### The biaxial strain in the (010) plane at which Si2Ge3SnN8 (Pm) reaches a target mean nearest-neighbour distance

This entry records a search for the biaxial strain in the (010) plane that brings the mean nearest-neighbour distance of Si2Ge3SnN8 (Pm) to 1.8108 Å, with a tolerance of 0.0006 Å. Each run uses PBE in VASP 6.6.1. Results can only be obtained for -0.5, 0, +0.5 and +1 %.

The initial calculation, at +1 %, returns 1.8189 Å. At this stage the result is too high. It is known that stretching a crystal usually moves its atoms apart, so the search moved to 0 %, which gave 1.8110 Å. The result is within the tolerance, and no further runs are needed.